**Search for a target phonon-limited resistivity at 300 K among crystals of space group P6_3/mmc**

I look among 14 crystals of space group P6_3/mmc for one with a phonon-limited resistivity at 300 K of 68.9 μΩ cm, to within 2.0 μΩ cm. Each candidate is calculated in turn with PBEsol in the unnamed code. The Drude plasma energy of every candidate is known from earlier calculations. I list them here.

| candidate | Drude plasma energy (eV) |
|---|---|
| Ti2Ga | 3.6 |
| Cu | 8.7 |
| LaZnSi | 3.5 |
| Y | 3.6 |
| Au | 8.7 |
| LiAgGe | 6.4 |
| OsB2 | 3.9 |
| SrPtAs | 4.7 |
| Rh | 8.2 |
| Hf2S | 3.2 |
| CaIn2 | 2.5 |
| LiAuGe | 6.5 |
| BaZnSi | 2.3 |
| RuB2 | 3.6 |

For crystals of space group P6_3/mmc, earlier results suggest that the phonon-limited resistivity at 300 K is mostly lower where the Drude plasma energy is higher. I pick candidates on that basis.

For LiAuGe, the first candidate, the phonon-limited resistivity at 300 K is 20.1 μΩ cm.

Since the value is too low, I pick BaZnSi, whose Drude plasma energy is lower at 2.3 eV. Result: 68.8 μΩ cm.

It matches 68.9 μΩ cm within the tolerance, so this is the crystal I wanted.